## Finding the pressure that gives SnGeSiC (Pmm2) a chosen lattice parameter b

This page records a search for the pressure at which the lattice parameter b of SnGeSiC (Pmm2) comes to 3.96 Å, with a tolerance of 0.01 Å. All runs use PBEsol in VASP 6.6.1. We can run calculations at 0, 5, 10 and 20 GPa and at no other settings.

A first calculation at 5 GPa yields 4.00 Å. The current value is too high. It is known that pressure usually shortens the lattice parameters, so 20 GPa is the sensible next step. The run at 20 GPa gives 3.95 Å. The result lies within the tolerance, which ends the search after two runs. If we interpolate between the runs, exactly 3.96 Å corresponds to about 17.00 GPa.